We want to find the biaxial strain in its plane at which the minimum direct gap of WMo2S6 (single layer) comes to 1.31 eV, to within 0.04 eV, using HSE06 calculations in VASP 6.6.1. Before these calculations, the structures had already been relaxed with PBE. The available settings are 0, +1.2, +2.4 and +3.6 %, and any answer must come from this list.

The search begins at 0 %, with a result of 2.08 eV. The first run already used the setting at the end of the range, and its value came out too high. Only settings on one side remain, so the next run used +2.4 %, which gave 1.57 eV. Taking a straight line through the last two runs, we expect the target near +3.6 %. The run at +3.6 %, the nearest setting available, gives 1.31 eV. This result is inside the tolerance, so the search is complete.